Using the unnamed code with PBEsol, we calculate the Debye temperature of 12 crystals of two elements, one at a time, until one reaches 184.4 K within 10.0 K. We list the known mean atomic mass for each candidate here.

```
candidate   structure  mean atomic mass (u)
Mn3As           Pm-3n                  59.9
YP          rock salt                  59.9
SiC              C2/m                  20.0
AgAu3      Cu3Au type                 174.7
Ta2I             C2/m                 162.9
Nb2C        CdI2 type                  65.9
Zn3Ni      Cu3Au type                  63.7
V5Au             Cmmm                  75.3
YS2              C2/m                  51.0
PbTe        rock salt                 167.4
AlPd7           Fm-3m                  96.5
Cu2Ir          I4/mmm                 106.4
```

We are guided by a trend from earlier results for crystals of two elements: a higher mean atomic mass mostly comes with a lower Debye temperature.

V5Au comes first, and its Debye temperature is 403.1 K. The value is above the target. The next candidate should have a higher mean atomic mass. Cu2Ir has 106.4 u, and it gives 340.5 K. The result is above the target. Next is Ta2I, with a higher mean atomic mass of 162.9 u, giving 254.6 K. To bring the value down, the search moves to a higher mean atomic mass and takes AgAu3 (174.7 u), which gives 174.5 K. The search ends here, since this crystal is the one that matches 184.4 K.